# Shear modulus of crystals of space group I4/mmm that contain nitrogen: search for a target value

The aim is a crystal among 9 crystals of space group I4/mmm that contain nitrogen whose shear modulus is 89 GPa, within 4 GPa. The shear modulus is obtained with MACE-MPA-0 in MACE 0.3.16 for one candidate after another. The following values of formation energy come from earlier calculations on the candidates.

| candidate | formation energy (eV/atom) |
|---|---|
| Nb4VN5 | -0.94 |
| Sc2Ga2As3N | -0.62 |
| Nb2MoCN2 | -0.60 |
| ZrTa2N3 | -1.22 |
| Zr2HfCN2 | -1.55 |
| Ti2Nb2CN3 | -1.22 |
| Zr3RuN4 | -1.23 |
| Lu5YAl2N2 | -0.99 |
| Ti5C2N3 | -1.44 |

Among crystals of space group I4/mmm that contain nitrogen, a higher formation energy has mostly gone with a lower shear modulus in earlier results. The search uses this to pick the next candidate.

The first candidate is Nb2MoCN2, with a shear modulus of 81 GPa. The target lies above this value, so Sc2Ga2As3N, at a lower formation energy of -0.62 eV/atom, is calculated next: 44 GPa. With Sc2Ga2As3N, the result moves the wrong way despite the rule of thumb, so the formation energy does not explain everything. The search proceeds. With the value too low, the next candidate is Nb4VN5, with a lower formation energy (-0.94 eV/atom). It yields 89 GPa. The crystal matches the target of 89 GPa. The search ends after three runs.